Crystals that contain molybdenum screened for density of states near the Fermi level

Goal: find, among 9 crystals that contain molybdenum, a crystal whose density of states near the Fermi level is within 0.02 states/eV per atom of 0.39 states/eV per atom. The density of states near the Fermi level of each candidate is calculated separately with PBEsol in PySCF. Crystal structures were taken from earlier r2SCAN relaxations. The mean atomic mass of each candidate is already known and listed below.

```
candidate,mean atomic mass (u)
MoSi2C3 (P3m1),31
TaNbMo2P4 (Amm2),74
AlMo3 (Pm-3n),79
WMo3 (P2/m),118
MoN (P6_3/mmc),55
NbMo (Cmm2),94
Al4Ir2Ru2Mo (P3m1),88
WMoSi2Ge2 (Cm),80
MoC (WC type),54
```

The search draws on a trend seen earlier for crystals that contain molybdenum: a higher mean atomic mass mostly comes with a higher density of states near the Fermi level.

First, Al4Ir2Ru2Mo is calculated. Its density of states near the Fermi level is 0.72 states/eV per atom. To bring the value down, MoC is chosen for its lower mean atomic mass of 54 u. It yields 0.21 states/eV per atom. Joining the last two results by a straight line gives a mean atomic mass of roughly 66 u. Among those left, TaNbMo2P4 is nearest at 74 u. It yields 0.46 states/eV per atom. The result exceeds the target. Moving to a lower mean atomic mass, we take MoN (55 u), which gives 0.38 states/eV per atom. With this result the crystal in question is found, after four runs.